**Looking for the right minimum direct gap among films that contain phosphorus**

The task is to find, among 11 films that contain phosphorus, a crystal whose minimum direct gap is 1.670 eV within 0.050 eV. We use PBE in Quantum ESPRESSO and calculate one candidate after the other.

For each candidate, the mean nearest-neighbour distance is known from earlier calculations, as shown in the table.

```
candidate,crystal structure,film,mean nearest-neighbour distance (Å)
In3Sb2P(11-20),P3m1,6.8 Å,2.7189
Ga5As2P3(100),I-4m2,7.9 Å,2.3844
In4SbAsP2(010),Cm,10.9 Å,2.6138
AlInSbP(11-20),P3m1,4.3 Å,2.4612
Al5SbAs3P(010),Imm2,8.2 Å,2.4542
Al2In3P5(11-20),R3m,6.1 Å,2.4354
GaInAsP(010),Cm,6.2 Å,2.4532
AlGa4P5(100),Imm2,3.9 Å,2.3038
Sr2MgZnP2F2(100),–,"8 Å, Mg at the surface",2.4109
Ga2AsP(11-20),P3m1,4.0 Å,2.3432
Al2InAsP2(010),–,"12 Å, As at the surface",2.4053
```

Among films that contain phosphorus, earlier results show the minimum direct gap mostly falling as the mean nearest-neighbour distance rises: a larger mean nearest-neighbour distance usually means a smaller minimum direct gap. This guides the search.

First we calculate In3Sb2P(11-20) and obtain 0.703 eV.

The result is below the target. We therefore pick a crystal with a smaller mean nearest-neighbour distance, AlInSbP(11-20) (2.4612 Å), and get 1.640 eV.

That meets the target of 1.670 eV within the tolerance, so this is the crystal we wanted.